Longitudinal speed of sound of crystals that contain oxygen and selection of a candidate

A crystal with a longitudinal speed of sound of 4.175 km/s, within a tolerance of 0.200 km/s, is sought among 11 crystals that contain oxygen. Calculations are performed one crystal at a time, with PET-OMat-S in UPET. The candidates and their previously known mean atomic masses are as follows.

| candidate | structure | mean atomic mass (u) |
|---|---|---|
| ZnO | wurtzite | 41 |
| ScVB2O6 | R-3 | 21 |
| TiNb2VO8 | C2/m | 34 |
| GeSn3O8 | P-4m2 | 46 |
| MgZnW2O8 | P2 | 49 |
| TaFeS2O2 | P2/m | 55 |
| MgMnW2O8 | P2 | 48 |
| AuAsO2 | R-3m | 76 |
| Na2HfWO6 | C2 | 50 |
| TiWO5 | Pmc2_1 | 45 |
| FeRuBi2O6 | R3 | 67 |

In earlier results for crystals that contain oxygen, the mean atomic mass and the longitudinal speed of sound mostly move in opposite directions: a higher mean atomic mass goes with a lower longitudinal speed of sound. This trend is used in selecting the next candidate.

A first calculation for MgZnW2O8 gave a longitudinal speed of sound of 5.579 km/s. To bring the value down, the search moved to a higher mean atomic mass: FeRuBi2O6, with 67 u, gave 4.198 km/s. With this result inside the tolerance, the search among the crystals was concluded after two runs.